## Choosing the biaxial strain in the (001) plane that gives BaSrZr2O6 (Amm2) its target minimum direct gap

We seek the biaxial strain in the (001) plane at which BaSrZr2O6 (Amm2) has a minimum direct gap of 3.72 eV (tolerance 0.03 eV). The minimum direct gap is calculated with r2SCAN, using VASP. All structures were first relaxed using PBEsol. Only 0, +1.5, +3 and +4.5 % may be used as settings for the runs.

At 0 % the result is 4.10 eV. The first run, at the outermost setting, gave a value that is too high. With that, the search can only move in one direction. Next comes +1.5 %, with a result of 3.95 eV.

A straight line through the two latest results meets the target near +3.8 %, so the next run is at +4.5 %: 3.50 eV. A straight line through the last two runs reaches the target at about +3.0 %. The nearest available setting is +3 %, which gives 3.73 eV. That is close enough to the target, so we stop here.